Which of 16 crystals that contain selenium has an effective hole mass of 0.466 mₑ, within 0.020 mₑ? We calculate the effective hole mass one candidate at a time with optB88-vdW in SIESTA 5.4.2. Below, each candidate is given with its minimum direct gap from prior calculations.

| candidate | minimum direct gap (eV) |
|---|---|
| Al4Se3S (P3m1) | 2.03 |
| HfSe2 (CdI2 type) | 1.41 |
| Mg6Se5S (R3) | 2.77 |
| Zn4TeSe3 (R3m) | 0.44 |
| Li2ZnSnSe4 (I-4) | 1.31 |
| ZnSe (R3m) | 1.32 |
| Zn5SeS4 (I-4m2) | 1.81 |
| Al2GeSe (I-42d) | 1.34 |
| Ga3InSeS3 (P3m1) | 0.81 |
| Zn4CdSe2S3 (R3m) | 1.31 |
| Zn2CdSe2S (I-4m2) | 1.09 |
| Li6SeS2 (I4/mmm) | 3.66 |
| Zn6Te2Se3S (P3m1) | 0.38 |
| Ga2TeSe (Cm) | 0.36 |
| Li2HgSnSe3S (Cm) | 0.84 |
| Ga3InSe2S2 (P3m1) | 0.66 |

Earlier results for crystals that contain selenium show that a larger minimum direct gap mostly goes with a larger effective hole mass, which guides the choice of candidates.

1. Starting with Ga2TeSe, we obtain an effective hole mass of 0.158 mₑ.
2. Since the value lies below the target, we choose Zn5SeS4, a crystal with a larger minimum direct gap (1.81 eV). It returns 0.372 mₑ.
3. From a straight line through the latest two points, the target corresponds to a minimum direct gap of about 2.45 eV. We calculate Mg6Se5S (2.77 eV), the closest match, and obtain 0.665 mₑ.
4. Drawing a straight line through the last two results suggests a minimum direct gap near 2.12 eV. The nearest remaining candidate is Al4Se3S (2.03 eV), giving 0.447 mₑ.

This is the crystal sought, and the search ends after four runs.